Wanted is the strain along [100] under uniaxial stress at which the minimum direct gap of HgCdTe2 (Pmc2_1) comes to 0.249 eV, give or take 0.004 eV. The answer comes from calculations with r2SCAN in VASP. The available settings are limited to 0, +1.2, +2.4 and +3.6 %.

At 0 %, the first calculation gives 0.318 eV.

The first run used an end setting. Its result is too high. So the remaining candidates all lie on one side. The run at +2.4 % comes next. It yields 0.251 eV.

The run at +2.4 % gives 0.251 eV, which meets the target. The search took two runs.